I looked for a crystal with a band gap of 2.19 eV, within 0.20 eV, among 8 crystals that contain hafnium, working through them one at a time with PW91 in VASP. The crystal structures themselves had been relaxed beforehand with PBEsol. The mean atomic mass was known beforehand for all candidates, and I have listed it in the table below.

```json
[
  {"candidate": "Y2ZrHfO7 (Cm)", "mean atomic mass (u)": 51},
  {"candidate": "Hf2Ti2AlN3 (P-3m1)", "mean atomic mass (u)": 65},
  {"candidate": "Hf6Ge7Pb2C (P3m1)", "mean atomic mass (u)": 125},
  {"candidate": "HfO2 (Pca2_1)", "mean atomic mass (u)": 70},
  {"candidate": "MgHf2ZnO6 (R3)", "mean atomic mass (u)": 54},
  {"candidate": "SrHf2PbS6 (Amm2)", "mean atomic mass (u)": 84},
  {"candidate": "Hf2GeSnO8 (I-4m2)", "mean atomic mass (u)": 56},
  {"candidate": "BaSrHf2O6 (Amm2)", "mean atomic mass (u)": 68}
]
```

The choice was guided by earlier results for crystals that contain hafnium, where those with a higher mean atomic mass mostly have a smaller band gap.

1. To begin with I took Hf2Ti2AlN3, which gave 0.00 eV.
2. Being too low, the result pointed to a crystal with a lower mean atomic mass. That was MgHf2ZnO6, at 54 u, with a result of 4.55 eV.
3. A linear estimate from the last two results gives a mean atomic mass of roughly 60 u, so I took Hf2GeSnO8, the nearest of those left at 56 u, and got 3.27 eV.

The short answer is that we did not find it. Everything we have computed points to a mean atomic mass between 56 u and 65 u, and the rule guiding the search says the same, yet no remaining candidate sits in that interval. Across all three runs, the result that came closest was that of Hf2GeSnO8, with 3.27 eV.